## The thickness of a film with (111) faces required for a chosen surface energy in Ru (fcc)

We want the thickness of a film with (111) faces at which Ru (fcc) has a surface energy of 2.67 J/m², to within 0.01 J/m². The runs use PBEsol in the unnamed code. The available settings are 6.5, 10.9, 15.2 and 19.6 Å. There are no runs at any other setting.

The first run is at 10.9 Å and gives 2.79 J/m².

19.6 Å next, since the result is too high and a single run shows no direction. It gives 2.83 J/m².

The result moved away from the target. So we try 6.5 Å instead, on the opposite side: 2.67 J/m².

That meets the target of 2.67 J/m² within the tolerance, which ends the search.